We want the strain along [111] under uniaxial stress that brings the density of LiAl (Fd-3m) to 1.813 g/cm³, to within 0.005 g/cm³. Calculations with r2SCAN in the unnamed plane-wave code are used to find it. Calculations are available only at the following settings: -3, -1.5, 0, +1.5 and +3 %.

A first run at 0 % yields 1.766 g/cm³. The next run uses −3 %. It was chosen because the value so far is too low and because stretching a crystal usually lowers its density. The result is 1.813 g/cm³. That is close enough to 1.813 g/cm³ to fall within the tolerance, and the search stops after two runs.